Search among crystals of four elements for a target volume per atom

Which of 9 crystals of four elements has a volume per atom of 28.57 Å³, within 0.90 Å³? Candidates are run in turn with r2SCAN in VASP.

The mean atomic mass is already known for all candidates and is listed as follows.

```
candidate	structure	mean atomic mass (u)
Zn4Hg5Te6S3	P1	118
Ti4AlInN2	P-3m1	45
Hf2Ti2NbN5	Imm2	62
TiRuCN	P3m1	44
CsPbI2Cl	P4/mmm	126
Zn7Te5SeS	Cm	86
Ba2HfTiO6	Amm2	60
AlGa4P4N	R3m	44
CaMgAsBr	Pmm2	55
```

Guiding rule, from earlier results for crystals of four elements: the mean atomic mass and the volume per atom mostly rise together, so a higher mean atomic mass points to a larger volume per atom.

Run 1: Zn7Te5SeS, 26.25 Å³.

Since the result is below target, Zn4Hg5Te6S3 is chosen for its higher mean atomic mass of 118 u. It gives 29.08 Å³.

That matches the target of 28.57 Å³, so this crystal is the one sought. The search is complete after two runs.